At which biaxial strain in the (0001) plane does the minimum direct gap of BaCaSb4O12 (P-31m) reach 3.133 eV, within 0.030 eV? We answer this with PBEsol calculations in Quantum ESPRESSO. Runs are restricted to -1.6, -0.8, 0, +0.8 and +1.6 %, and no other settings can be requested.

Starting at 0 %, the result is 3.006 eV. That is too low, and one run does not show which way to go, so a second run is made at +0.8 %. It gives 2.859 eV. The last two runs, joined by a straight line, point to about -0.69 %. The closest setting we can use is -0.8 %, giving 3.142 eV. That is close enough to the target of 3.133 eV, and no further runs are needed.

All runs from this page are collected below in the order they were carried out.

```
strain (%),minimum direct gap (eV)
0,3.006
0.8,2.859
-0.8,3.142
```